Which biaxial strain in the (0001) plane brings the strain normal to the plane of SiO2 (P6_222) to −4.147 %, within 0.400 %? Calculations with BKS, carried out in LAMMPS, settle this. The settings open to calculation are -3, -1.5, +1.5 and +3 %.

Starting at −1.5 %, we obtain 1.927 %. The current value is too high. Since a crystal that is stretched in a plane usually gets thinner across it, the setting should move accordingly. The next run uses +1.5 %. Its value is −1.999 %. The last two runs define a straight line. It meets the target at roughly +3.1 %, so the next run is at +3 %. The value is −4.078 %. With this result the target is met within the tolerance. In total the search took three runs.

The table below lists all runs described above in the order in which they were made.

```
strain (%)  normal strain (%)
−1.5                    1.927
1.5                    −1.999
3                      −4.078
```